This search concerns Ga2Au (antifluorite). We want its density to come to 9.169 g/cm³, within 0.100 g/cm³, by choosing the share of Ga replaced by Al. Each setting is calculated with PET-OMAD-S in UPET. The calculations can be done only at 0, 37.5, 50, 75 and 100 %.

A first run at 75 % gives 8.297 g/cm³. The result is below the target. We do not yet know the direction. A second run at 50 % gives 8.905 g/cm³. By a straight line through the last two points, the target lies at about 39 %. We run at 37.5 %, the nearest setting. This gives 9.169 g/cm³. This value is close enough to the target. No further runs are needed.